The Young's modulus across crystals of space group Imm2 that contain rhodium and how to hit a target

The aim here is to find, among 8 crystals of space group Imm2 that contain rhodium, one with a Young's modulus of 264.6 GPa to within 10.0 GPa. Each candidate is calculated in turn using PET-OMat-S in UPET.

The formation energy of every candidate is already known from earlier calculations. The table below collects these values.

```
candidate      formation energy (eV/atom)
RhRu3                               0.014
Al6Co2NiPtRh2                      -0.798
NiCuRh                              0.076
CoRhRu                              0.099
LaSmNi2Rh2                         -0.537
LaYRh2As2                          -1.086
V2CrRh5                            -0.297
LaSmCu2Rh2                         -0.495
```

Among crystals of space group Imm2 that contain rhodium, earlier results indicate that the formation energy and the Young's modulus tend to rise together. This is used to guide the choice.

The search opens with LaYRh2As2, and its Young's modulus is 62.9 GPa. That is too low, so we turn to a crystal with a higher formation energy: V2CrRh5, whose formation energy is -0.297 eV/atom. It gives 259.4 GPa. This is the crystal we were looking for, so the search stops here.